We sought which of 14 crystals that contain thallium has a mean nearest-neighbour distance of 3.17 Å, within 0.04 Å, calculating the mean nearest-neighbour distance one candidate at a time with MACE-MPA-0 in MACE.

The mean atomic mass of each candidate, which was already known, is listed in the following table.

```json
[
  {"candidate": "In2Tl", "structure": "P6/mmm", "mean atomic mass (u)": 145},
  {"candidate": "La2TlCdAg4", "structure": "P4/mmm", "mean atomic mass (u)": 128},
  {"candidate": "ZrZnTl2S4", "structure": "C2/m", "mean atomic mass (u)": 87},
  {"candidate": "ScZnTlC2", "structure": "P-4m2", "mean atomic mass (u)": 68},
  {"candidate": "NaTlCl3", "structure": "Fm-3m", "mean atomic mass (u)": 67},
  {"candidate": "TlCdSbS", "structure": "R3m", "mean atomic mass (u)": 118},
  {"candidate": "Tl2BrCl", "structure": "P4/mmm", "mean atomic mass (u)": 131},
  {"candidate": "TlPbI3", "structure": "Cmcm", "mean atomic mass (u)": 158},
  {"candidate": "YbTlSeS", "structure": "R3m", "mean atomic mass (u)": 122},
  {"candidate": "LaTlS2", "structure": "R-3m", "mean atomic mass (u)": 102},
  {"candidate": "MgTl2N2", "structure": "R-3m", "mean atomic mass (u)": 92},
  {"candidate": "La2Tl2Sb2O", "structure": "Imm2", "mean atomic mass (u)": 135},
  {"candidate": "Tl3AsSeS2", "structure": "Cm", "mean atomic mass (u)": 119},
  {"candidate": "TlI", "structure": "CsCl type", "mean atomic mass (u)": 166}
]
```

In earlier results for crystals that contain thallium, crystals with a higher mean atomic mass mostly had a larger mean nearest-neighbour distance as well, which guides the selection here.

For the first candidate, Tl2BrCl, the calculation gives 3.43 Å.

As the result is too high, TlCdSbS was taken next because of its lower mean atomic mass, 118 u, and it gives 2.73 Å.

On a linear estimate, the target should be met at a mean atomic mass near 126 u. La2TlCdAg4, with a mean atomic mass of 128 u, is the nearest of the remaining crystals and gives 3.15 Å.

With this result, the search has found the crystal it was looking for, after three runs.